Sought: a crystal among 16 crystals of four elements whose bulk modulus is 30.3 GPa, within 6.0 GPa. The bulk modulus is obtained with r2SCAN in the unnamed code, for one candidate at a time.

Values of the volume per atom from earlier calculations are given below for all candidates.

```
candidate     structure  volume per atom (Å³)
Ga4SbAsP2          Amm2                  22.9
ZnCdSeS            Pmm2                  23.9
Sr2AgSbO6          I4/m                  13.4
Li2YB2C          I4/mmm                  12.9
Mg4HfSiO8         F-43m                  10.5
Zn2Cd3Hg3Se8       Cmm2                  27.4
Cs2GePbI6         Fm-3m                  46.2
Y2Au2SO3             Pm                  18.2
La2ScAlO6           R-3                  12.1
K2AlAgCl6         Fm-3m                  25.2
Ba2GaOsO6         Fm-3m                  12.8
Zr3TiNi4Ge4       P-43m                  16.3
Th2SiGeO8         I-4m2                  13.9
Y2SiGeO7             Cm                  13.6
K2InAgCl6         Fm-3m                  27.8
Cs2InSbBr6        Fm-3m                  39.7
```

Earlier results for crystals of four elements show that those with a larger volume per atom mostly have a lower bulk modulus. This was used to guide the choice of candidates.

1. The first candidate is Cs2GePbI6, and its bulk modulus comes out as 18.5 GPa.
2. Since the value is too low, a candidate with a smaller volume per atom is chosen. Cs2InSbBr6 (39.7 Å³) gives 17.0 GPa.
3. Against expectation, Cs2InSbBr6 gives a value further from the target. The volume per atom thus does not account for everything, and further candidates are calculated. A crystal with a smaller volume per atom is required, as the last value is too low. K2InAgCl6, whose volume per atom is 27.8 Å³, yields 31.6 GPa.

The target 30.3 GPa is thereby met, so this crystal was taken as the one looked for.